We search 10 sheets that contain tin for one with a band gap of 2.09 eV to within 0.06 eV. Candidates are calculated one after another using PBE+D3(BJ) in VASP. For each candidate, the mean nearest-neighbour distance from earlier calculations is given in the table below.

```
candidate,form,mean nearest-neighbour distance (Å)
SnSe2,"parallel, Se over Sn",2.728
BeSnS2,single layer,2.219
Sn2TeSe2S,single layer,2.733
SnO2,3 layers,2.118
GeSn2Se4S2,2 layers,2.584
HgSnSe2,4 layers,2.651
PtSn2Se4S2,2 layers,2.546
ZrSn2S6,single layer,2.568
Pt3SnSe6S2,2 layers,2.482
Nb2SnS6,single layer,2.506
```

In sheets that contain tin, as earlier results show, those with a larger mean nearest-neighbour distance mostly have a smaller band gap. The search is directed accordingly.

We start with HgSnSe2, which gives 0.52 eV. This is too low, so a crystal with a smaller mean nearest-neighbour distance comes next: BeSnS2, whose mean nearest-neighbour distance is 2.219 Å. It gives 1.62 eV. With the result below the target, we continue with SnO2, whose mean nearest-neighbour distance is smaller at 2.118 Å. It gives 2.12 eV. The search thus ends with this crystal, which meets the target within the tolerance.